**Setting the strain normal to the plane of Zn4CdSe3S2 (R3m) by biaxial strain in the (0001) plane**

Target: a strain normal to the plane of -1.445 % for Zn4CdSe3S2 (R3m), tolerance 0.100 %. Variable: biaxial strain in the (0001) plane. Calculations: PET-OMat-S in UPET 0.3.1. The accessible settings are limited to -2.4, -1.2, +1.2 and +2.4 %.

At +1.2 %, the first result is -0.735 %. A crystal that is stretched in a plane usually gets thinner across it. With the value too high, this points to +2.4 % as the next setting. Result: -1.443 %. The target of -1.445 % is met within tolerance, and the search stops here.